## Adjusting share of B replaced by Al to reach a chosen lattice parameter a in B2AsP (P-4m2)

The question is at which share of B replaced by Al the lattice parameter a of B2AsP (P-4m2) comes to 3.2631 Å, within 0.0300 Å. The runs use HISS in the unnamed plane-wave code. The choice of setting is limited to 0, 25, 75 and 100 %.

At 75 %, the first run gives 3.7759 Å.

Above the target. One point gives no direction. Second run at 100 %: 3.9288 Å.

The step made things worse. At 25 %, on the other side, the run gives 3.4518 Å.

The value moved toward the target but did not reach it. So the run at 0 % goes further. It gives 3.2715 Å.

This is within the tolerance. The search ends.